For Li8HfO6 (R-3), I searched for the biaxial strain in the (0001) plane that gives a minimum direct gap of 5.55 eV within 0.05 eV, using calculations with PBEsol in Quantum ESPRESSO 7.5. Only -1.5, 0, +1.5 and +3 % could be used as settings in my runs.

I started at 0 % and got 5.68 eV.

Since the result was too high and a single run did not show the direction, I ran a second calculation at +1.5 %, which gave 5.45 eV. Neither 0 % nor +1.5 % gives a result within the tolerance of the target, although the target of 5.55 eV lies between their results and the two settings are neighbours. The best I could get was 5.45 eV with +1.5 %. A straight line between the two results reaches the target at roughly +0.8 %.